Selecting from films with (100) faces by band gap

Which of 12 films with (100) faces has a band gap of 2.357 eV, within 0.090 eV? We compute the band gap one candidate at a time with PBEsol in VASP 6.6.1. Below are the mean nearest-neighbour distances of the candidates, as found in earlier calculations.

\begin{tabular}{lrrr}
\hline
candidate & crystal structure & film & mean nearest-neighbour distance (Å) \\
\hline
CoNiSi4(100) & C2/m & 6.2 Å & 2.2702 \\
SiO2(100) & P4\_32\_12 & 10.1 Å & 1.5846 \\
Na3Zn5In2Sb5(100) & – & 11 Å, In at the surface & 2.8215 \\
Sc5InN6(100) & C2/m & 6.8 Å & 2.2069 \\
Ti5MoN6(100) & C2/m & 8.9 Å & 2.0431 \\
Rb3In2AuS3(100) & – & 10 Å, In at the surface & 2.8115 \\
Ga2InN3(100) & Cmc2\_1 & 5.0 Å & 1.9017 \\
InAgBi(100) & Imm2 & 6.4 Å & 2.8787 \\
Al2InSb3(100) & Imm2 & 4.4 Å & 2.6563 \\
CdPbS2(100) & Pmn2\_1 & 5.8 Å & 2.5216 \\
Ag5Br2Cl3(100) & Immm & 5.9 Å & 2.6795 \\
HfO2(100) & – & 7 Å, O at the surface & 1.9985 \\
\hline
\end{tabular}

Following earlier results for films with (100) faces, in which a larger mean nearest-neighbour distance mostly came with a smaller band gap, the choice is made accordingly.

First up is Al2InSb3(100): 1.304 eV.

Since the value is too low, we pick CoNiSi4(100) with its smaller mean nearest-neighbour distance (2.2702 Å) and obtain 0.000 eV.

CoNiSi4(100) took the value further from the target despite its mean nearest-neighbour distance, so the rule of thumb has limits here. We continue. Since the value is too low, we pick SiO2(100) with its smaller mean nearest-neighbour distance (1.5846 Å) and obtain 2.346 eV.

That matches 2.357 eV within tolerance, and this crystal is the one looked for, found after three runs.